For Nb3AlC2 (P6_3/mmc) I wanted the biaxial strain in the (0001) plane at which the strain normal to the plane reaches -1.1 %, within 0.1 %. I searched for it with PBEsol calculations in the unnamed code. Runs can be done at -2, -1, +1 and +2 % and at no other setting.

The first run, at -1 %, gave 0.7 %. At this point the result was too high. It is known that a crystal that is stretched in a plane usually gets thinner across it, and that told me which side to search on. The next setting was +2 %, with a result of -1.4 %. The runs at -1 % and +2 % bracket the target. I tried +1 %, in between, and got -0.7 %. This search ended without a match. +1 % and +2 % are next to each other among the available settings, and their results enclose -1.1 %, yet both fall outside the tolerance. I record +2 % as the closest, with -1.4 %. Interpolating linearly between them puts the target at about +1.6 %.

I collect all the runs from this section in the following table, in the order in which they were made.

| strain (%) | normal strain (%) |
|---|---|
| -1 | 0.7 |
| 2 | -1.4 |
| 1 | -0.7 |